**A worked search through crystals of space group P6_3/mmc that contain nitrogen for a given elastic constant C11**

The task is to find which of 9 crystals of space group P6_3/mmc that contain nitrogen has an elastic constant C11 of 393 GPa, within 7 GPa. For this, the elastic constant C11 of one candidate after another is calculated with SevenNet-l3i5, using SevenNet 0.13.0. For each candidate, the formation energy has been calculated before. The values are as follows.

| candidate | formation energy (eV/atom) |
|---|---|
| TiMnN2 | −0.902 |
| Ti3GaN2 | −1.451 |
| Zr4AlN3 | −1.422 |
| MgTiN2 | −1.195 |
| GaWN2 | −0.190 |
| Ti3AlN2 | −1.430 |
| TiMoN2 | −0.953 |
| Hf2SN2 | −1.816 |
| Hf4AlN3 | −1.464 |

In earlier results for crystals of space group P6_3/mmc that contain nitrogen, crystals with a higher formation energy mostly showed a higher elastic constant C11. Candidates are therefore picked with this trend in mind.

The first candidate is Ti3AlN2, for which an elastic constant C11 of 334 GPa is obtained. The value is too low. The next candidate is therefore MgTiN2, whose formation energy of −1.195 eV/atom is higher, and 336 GPa is found for it. This result is too low, so a crystal with a higher formation energy is chosen next: TiMnN2, whose formation energy is −0.902 eV/atom. It gives 430 GPa. From the last two results, a straight line suggests a formation energy of about −1.017 eV/atom. The candidate closest to this is TiMoN2, with −0.953 eV/atom, and a value of 395 GPa is found. The target, 393 GPa, is met within the tolerance, so the search ends with this crystal after four runs.